At which biaxial strain in the (10-10) plane does the volume per atom of TaCu3Te3Se (R3m) reach 24.870 Å³, within 0.080 Å³? We answer this with PBEsol calculations in GPAW. The calculations are limited to a fixed set of settings, namely -2.4, -1.2, 0, +1.2 and +2.4 %.

We start at 0 %, which gives 24.420 Å³. So far the value is too low. Since stretching a crystal usually gives it more volume, the next run moves to the side that this points to, with +2.4 %, and gives 25.263 Å³. A linear estimate through the two most recent results points to about +1.3 %. At +1.2 %, the nearest setting available, we get 24.841 Å³. This meets the tolerance, and the search ends here, having taken three runs in total.